Among 12 crystals of three elements, one is sought whose Young's modulus equals 39.38 GPa to within 2.00 GPa. Candidates are calculated one by one with PBE+D3 in SIESTA 5.4.2.

Values of the volume per atom from earlier calculations are given below for all candidates.

```
candidate         volume per atom (Å³)
MgHgS2 (R3m)                      24.4
CsRbF2 (P4/mmm)                   25.5
Mg2PBr (R3m)                      27.4
K3LiBr4 (Pm-3m)                   33.3
LiAuO (I4/mmm)                    13.3
Mg3AsP (Pmm2)                     22.9
LiBiO3 (R-3)                      12.8
Li4AsH (I4_1/a)                   14.4
Ga2CdSe4 (I-4)                    26.1
Mg2PI (R3m)                       30.1
Mg2PCl (R3m)                      25.3
Cd4TeSe3 (P-43m)                  29.7
```

Among crystals of three elements, a larger volume per atom has mostly gone with a lower Young's modulus in earlier results. The choice of candidates follows this.

For the first candidate, Mg3AsP, the calculated Young's modulus is 74.26 GPa.

To bring the value down, a candidate with a larger volume per atom is taken: K3LiBr4, at 33.3 Å³. The result is 22.16 GPa.

A linear estimate places the target at a volume per atom of about 29.9 Å³. Among those not yet calculated, Cd4TeSe3 comes closest with 29.7 Å³. It yields 26.52 GPa.

To raise the value, a candidate with a smaller volume per atom is taken: Mg2PCl, at 25.3 Å³. The result is 30.58 GPa.

This is too low, so a crystal with a smaller volume per atom is next: MgHgS2, with 24.4 Å³. It gives 40.37 GPa.

The result matches the target of 39.38 GPa within the tolerance. This crystal is the one looked for.